## Selecting from films with (11-20) faces that contain antimony by ionisation energy

This search identifies, among 15 films with (11-20) faces that contain antimony, a crystal whose ionisation energy equals 3.78 eV within 0.06 eV, calculating one candidate at a time (PBE, VASP).

Each candidate's mean nearest-neighbour distance, taken from earlier calculations, is listed in the table.

```
candidate	crystal structure	film	mean nearest-neighbour distance (Å)
GaAlSb2(11-20)	P3m1	8.8 Å	2.67
CdSnSbP(11-20)	R3m	6.6 Å	2.59
B3SbP2(11-20)	P3m1	6.8 Å	1.98
BaCd2Sb2(11-20)	P-3m1	7.3 Å	3.00
GaIn2SbAs2(11-20)	P3m1	4.4 Å	2.58
Al4Sb2AsP(11-20)	R3m	8.4 Å	2.50
SrZn2Sb2(11-20)	P-3m1	6.8 Å	2.81
Ga5SbAs2P2(11-20)	R3m	6.1 Å	2.43
Al4SbAs3(11-20)	R3m	6.2 Å	2.50
In5SbAsP3(11-20)	R3m	4.3 Å	2.57
InAlSb2(11-20)	R3m	11.4 Å	2.73
Al4SbAsP2(11-20)	R3m	4.1 Å	2.38
AlGaSbP(11-20)	R3m	4.2 Å	2.40
Ga2In3Sb4As(11-20)	R3m	9.0 Å	2.69
Al4Bi2SbP(11-20)	P3m1	8.7 Å	2.59
```

Guided by earlier results, in which films with (11-20) faces that contain antimony with a larger mean nearest-neighbour distance mostly show a lower ionisation energy, the search proceeds accordingly. Al4Bi2SbP(11-20) is tried first, with an ionisation energy of 4.71 eV. To lower the result, the next candidate has a larger mean nearest-neighbour distance: BaCd2Sb2(11-20) at 3.00 Å, yielding 3.76 eV. This crystal meets the target of 3.78 eV, ending the search after two runs.